For Hf2Ta3WC6 (Cm), I searched for the biaxial strain in the (001) plane that sets its volume per atom to 11.67 Å³, within 0.02 Å³, using SevenNet-0 in SevenNet. The settings available to me were limited to -1, 0, +1 and +2 %.

The first calculation, at 0 %, comes out at 11.46 Å³.
So far the value was too low. It is well established that stretching a crystal usually gives it more volume, so the next setting to try was +2 %, and it gave 11.66 Å³.
That result lies within the tolerance, so two runs were all it took.